# Which pressure gives Zn (hcp) the right lattice parameter c

At which pressure does Zn (hcp) reach a lattice parameter c of 4.8430 Å, within 0.0400 Å? We answer that by running r2SCAN calculations in VASP. The runs are limited to 0, 5, 10 and 15 GPa, with nothing in between.

Starting at 0 GPa, we get 5.0344 Å. So far the result is too high. The physics helps here: pressure usually shortens the lattice parameters. Following that, we pick 10 GPa, which comes out at 4.7172 Å.

The linear estimate from the last two runs puts the target at about 6.0 GPa. At 5 GPa, the nearest option, we get 4.8218 Å. That lands inside the tolerance around the target of 4.8430 Å, so we stop.